### Which of the crystals of space group Cmm2 that contain sulfur has the wanted density?

This search covers 13 crystals of space group Cmm2 that contain sulfur. The target is a density of 4.5 g/cm³, within 0.1 g/cm³. We run PET-OMat-S in UPET for one candidate at a time. The table below lists the known mean atomic mass of each candidate.

| candidate | mean atomic mass (u) |
|---|---|
| ZnCd3Se2S2 | 78 |
| Mg3CdSe2S2 | 51 |
| TaCuAg2Te2S2 | 97 |
| Cu2AuAsSe2S2 | 78 |
| MnCu3Se2S2 | 58 |
| NbCu3Te2S2 | 75 |
| Li3NbTe2S2 | 54 |
| TaAg3Te2S2 | 103 |
| FeCu3Se2S2 | 59 |
| Zn3CdSe2S2 | 66 |
| NiCu3Se2S2 | 59 |
| VCu3Se2S2 | 58 |
| Cu8Te3SeS4 | 69 |

We use a trend from earlier results. In crystals of space group Cmm2 that contain sulfur, a higher mean atomic mass usually comes with a higher density.

The first candidate is TaCuAg2Te2S2. The calculation gives 5.7 g/cm³. Too high. We move to a lower mean atomic mass and choose NbCu3Te2S2, whose mean atomic mass is 75 u. The result is 5.5 g/cm³. The value is above the target. So the next crystal should have a lower mean atomic mass. MnCu3Se2S2 has 58 u, and it gives 4.6 g/cm³. The search ends here, after three runs. This is the crystal we looked for.